Finding the share of Sc replaced by Ga that gives Sc3AlN4 (C2/m) the right lattice parameter b

The question is which share of Sc replaced by Ga gives Sc3AlN4 (C2/m) a lattice parameter b of 3.080 Å, within a tolerance of 0.007 Å. Each step is a calculation with PBE, carried out in VASP. Because runs can only be performed at 0, 33.3, 66.7 and 100 %, the question comes down to choosing among these settings.

The search begins at 100 %, where the result is 2.986 Å. The search began at the edge of the range, where the result turned out too low. That narrowed the options to settings on one side only, and the following run, with 33.3 %, gives 3.084 Å. This is within the tolerance of the target value, so no further runs are needed. Judging by interpolation between the runs, exactly 3.080 Å lies at around 36.0 %.